Among 15 crystals of space group I-42d, one with an elastic constant C11 of 47.0 GPa is sought, within 9.0 GPa. The elastic constant C11 comes from MACE-MPA-0 runs in MACE, one candidate after the other. Known values of the mean nearest-neighbour distance, from earlier calculations:

```
candidate  mean nearest-neighbour distance (Å)
GeO2                                      1.77
Ga2GeS                                    2.44
CaBeO2                                    1.84
CuSnP2                                    2.36
CdSnSb2                                   2.86
GaAgSe2                                   2.52
BePbN2                                    1.90
B2SeC                                     1.79
GeS2                                      2.25
CdGeAs2                                   2.53
Mg2GeO4                                   1.84
BeCuO2                                    1.74
NaGaSe2                                   2.56
Al2CO                                     1.94
SiO2                                      1.63
```

Earlier results for crystals of space group I-42d show that those with a larger mean nearest-neighbour distance mostly have a lower elastic constant C11. This guides the choice of candidate.

First: CdGeAs2. Result: 78.6 GPa. Since the value is too high, NaGaSe2 is tried next for its larger mean nearest-neighbour distance of 2.56 Å. It gives 60.7 GPa. That is too high, so the next candidate has a larger mean nearest-neighbour distance: CdSnSb2, at 2.86 Å. It gives 50.3 GPa. The search ends at CdSnSb2: 50.3 GPa, after three runs.